Here the search runs over 9 crystals that contain lead, seeking an effective electron mass of 0.30 mₑ within 0.01 mₑ. We compute one candidate at a time, with r2SCAN in VASP. We already have the minimum direct gap for each candidate from previous calculations:

```json
[
  {"candidate": "Zr2SnPbO6 (Pmm2)", "minimum direct gap (eV)": 2.017},
  {"candidate": "ZnHg2PbSe4 (R3m)", "minimum direct gap (eV)": 0.407},
  {"candidate": "BaSrTiPbO6 (Pmm2)", "minimum direct gap (eV)": 2.164},
  {"candidate": "Zn3Pb3Te5S (P3m1)", "minimum direct gap (eV)": 1.500},
  {"candidate": "HgPbSe2 (I4/mcm)", "minimum direct gap (eV)": 0.385},
  {"candidate": "ScPb2SbO6 (P4/mmm)", "minimum direct gap (eV)": 2.759},
  {"candidate": "Si5PbN8 (R-3m)", "minimum direct gap (eV)": 1.526},
  {"candidate": "Cs2SnPbBr6 (Fm-3m)", "minimum direct gap (eV)": 1.311},
  {"candidate": "SrZr2PbO6 (P4/mmm)", "minimum direct gap (eV)": 3.594}
]
```

For crystals that contain lead, previous results suggest that the effective electron mass is mostly larger where the minimum direct gap is larger. The choice is guided by this.

We calculate BaSrTiPbO6 first and obtain 0.48 mₑ. The result lies above the target. We therefore move to Cs2SnPbBr6, with a smaller minimum direct gap of 1.311 eV, and obtain 0.19 mₑ. Fitting a straight line to the last two results gives a minimum direct gap of about 1.635 eV for the target. The best match left is Si5PbN8, with 1.526 eV, and it gives 0.30 mₑ. Since the result lies within the tolerance, this is the crystal sought and no further candidates need checking.